## Finding the pressure that gives Cs2CdS2O6 (R-3m) a chosen band gap

Sought: the pressure at which Cs2CdS2O6 (R-3m) has a band gap of 3.420 eV, within 0.010 eV. Calculations with PBEsol in GPAW 26.7.0. Only the settings 0, 1.5, 3 and 6 GPa are available for runs.

At 0 GPa: 3.329 eV. 1.5 GPa is tried next, as the first run, made at the outermost setting, came out too low and left settings on one side only. Result: 3.415 eV. The search is complete after two runs, as this result lies within tolerance.